### Selection of a crystal with a chosen minimum direct gap from films that contain bismuth

This search runs through 10 films that contain bismuth to find a minimum direct gap of 3.1 eV, allowing 0.1 eV. Calculations with LDA in CP2K 2026.2 are done for one crystal at a time.

The mean nearest-neighbour distance of each candidate is known from earlier calculations and is listed below.

| candidate | crystal structure | film | mean nearest-neighbour distance (Å) |
|---|---|---|---|
| BiSbTe2S(010) | Pm | 14.7 Å | 2.73 |
| Na3Bi(10-10) | P6_3/mmc | 4.7 Å | 2.85 |
| BiPO4(100) | Cmcm | 10.5 Å | 1.68 |
| Bi2SeO2(101) | I4/mmm | 7.4 Å | 2.31 |
| AlBBiAs(11-20) | R3m | 3.9 Å | 2.16 |
| NaBiS2(11-20) | R-3m | 8.0 Å | 2.61 |
| Bi2SO2(100) | I4/mmm | 7.6 Å | 2.29 |
| InBi(110) | zinc blende | 4.7 Å | 2.84 |
| ZnBi(010) | Pbca | 7.9 Å | 2.65 |
| CdBiS2Cl(001) | Pnma | 12.5 Å | 2.54 |

The choice is guided by earlier results for films that contain bismuth. In these, a larger mean nearest-neighbour distance mostly accompanies a smaller minimum direct gap. Starting with InBi(110), the result is 1.1 eV. A value below the target calls for a smaller mean nearest-neighbour distance. The choice is AlBBiAs(11-20), whose mean nearest-neighbour distance is 2.16 Å, and its result is 1.3 eV. To raise the value, a candidate with a smaller mean nearest-neighbour distance is taken: BiPO4(100), at 1.68 Å. The result is 3.1 eV. This crystal fulfils the condition. The search ends after three runs.